At which biaxial strain in the (001) plane does the band gap of KLaZr2O6 (I-42m) come to 3.449 eV, within 0.020 eV? Calculations with PBEsol in VASP answer this. No values are stored for settings other than -2.4, -1.2, 0, +1.2 and +2.4 %.

The first run, at 0 %, gives 3.717 eV. One run cannot show the direction, and this one came out too high. The next run, at -1.2 %, gives 3.821 eV. Drawing a straight line through the last two results puts the target near +3.1 %. The closest setting on offer, +2.4 %, gives 3.460 eV. That result is close enough to 3.449 eV, and the search stops after three runs.